### Screening crystals that contain titanium for a set value of formation energy

Using HSE06 in the unnamed code, we calculate the formation energy of 8 crystals that contain titanium one by one until one reaches -0.562 eV/atom within 0.080 eV/atom. The mean atomic mass of each candidate is already known:

```
candidate    structure  mean atomic mass (u)
TiV2C             Cmcm                    40
Ti3Co2Cu        P4/mmm                    54
Ti7NbC4            R3m                    40
Mg2ZrTi3O10         Cm                    28
TiZnO3             R-3                    32
TiWSi4            F222                    57
TiV2MoN4          P3m1                    38
Ti2AlN        P6_3/mmc                    34
```

The choice is guided by earlier results for crystals that contain titanium: there, a higher mean atomic mass mostly means a higher formation energy.

Ti2AlN comes first and gives -1.272 eV/atom. Since the value is too low, we pick TiV2C, whose mean atomic mass is higher at 40 u. The result is -0.517 eV/atom. This crystal is therefore the one looked for. Search complete after two runs.